## Adjusting share of Ba replaced by Sr to reach a target density for BaO (NiAs type)

Which share of Ba replaced by Sr gives BaO (NiAs type) a density of 5.50 g/cm³, within 0.06 g/cm³? Each run is an r2SCAN calculation in the unnamed code. The available settings are 0, 33.3, 66.7, 83.3 and 100 %, and no runs can be made at other values.

Run 1 at 33.3 % yields 5.88 g/cm³.

Too high. One run does not show which way to go, so a second run is made at 83.3 %: 5.30 g/cm³.

The last two points put the target near 66 % on a straight line. Run at 66.7 %, the nearest available, gives 5.51 g/cm³.

This is within the tolerance, so the search ends.